The aim was to find, among 12 crystals of space group Pm that contain germanium, one whose density is 8.913 g/cm³ to within 0.300 g/cm³, calculating candidates one after another with PBE in VASP.

For each candidate the mean atomic mass was known beforehand, as the table shows.

| candidate | mean atomic mass (u) |
|---|---|
| Ti8Si5Ge3 | 46.3 |
| Si5Ge3 | 44.8 |
| Ni7PtSi3Ge | 63.6 |
| Si5GeP7N | 31.7 |
| Si2GeSn3N8 | 42.6 |
| ZrSi2Ge2SnN8 | 37.4 |
| Ni3Pt5Si7Ge | 88.8 |
| SiGe3Sn2N8 | 42.5 |
| ZrHfSi2Ge2N8 | 41.7 |
| Ni2PtRuGe4 | 88.0 |
| Si3Ge3P8 | 39.3 |
| Co3Ni5Si3Ge5 | 57.4 |

In earlier results for crystals of space group Pm that contain germanium, the density was mostly higher where the mean atomic mass was higher. The search uses this as a guide.

Starting with ZrHfSi2Ge2N8, we obtain 5.146 g/cm³. This is too low, so we turned to a crystal with a higher mean atomic mass: Ni7PtSi3Ge, whose mean atomic mass is 63.6 u, gives 8.899 g/cm³. The target, 8.913 g/cm³, is thus matched within the tolerance, and the search ends with this crystal after two runs.